Problem: from 8 crystals that contain silicon, find a crystal with a bulk modulus of 184.89 GPa (tolerance 5.00 GPa). The bulk modulus is computed with GFN1-xTB in tblite 0.8.0 for one candidate at a time. For each candidate, the table lists the mean nearest-neighbour distance obtained in earlier calculations.

| candidate | structure | mean nearest-neighbour distance (Å) |
|---|---|---|
| Si3SnC4 | Pmm2 | 1.93 |
| GeSiC2 | P3m1 | 1.96 |
| Si2Ge4SnPb | I-4 | 2.51 |
| SiGeSn2 | P3m1 | 2.58 |
| SiGe3C4 | P-43m | 1.96 |
| Si2Ge7Sn | R3m | 2.49 |
| Si14GeSn | P-4m2 | 2.43 |
| Si2PbN4 | Imma | 1.88 |

For crystals that contain silicon, earlier results suggest that a larger mean nearest-neighbour distance usually comes with a lower bulk modulus, so the choice follows that trend. For SiGeSn2, chosen first, the result is 65.22 GPa. The last value is too low. Choosing a smaller mean nearest-neighbour distance leads to GeSiC2, with a mean nearest-neighbour distance of 1.96 Å, which gives 184.80 GPa. With a result this close to 184.89 GPa, this crystal is the one looked for, and the search is complete.